This part records a search among 11 single layers that contain fluorine for an electron affinity of 6.9 eV, within 0.2 eV. Each candidate was calculated on its own with PBEsol in GPAW.

The table below lists the mean nearest-neighbour distance of each candidate, taken from earlier calculations.

```
candidate  mean nearest-neighbour distance (Å)
CsF                                      2.868
InF                                      2.306
BiSbN2F2                                 2.066
PbClF                                    2.675
CuF2                                     1.916
CoF2                                     2.042
NiRuF6                                   1.939
CdF2                                     2.243
TlF                                      2.420
PbBrF                                    2.726
ZnCdF4                                   2.079
```

In my earlier results for single layers that contain fluorine, those with a larger mean nearest-neighbour distance mostly have a smaller electron affinity. I used this to guide the choice, but only within single layers that contain fluorine. I started with CsF, whose electron affinity came out as 0.7 eV. The result was below the target, so the next run was CuF2, with its smaller mean nearest-neighbour distance of 1.916 Å. It gave 6.8 eV. This crystal is the one I was looking for, so the search ends here.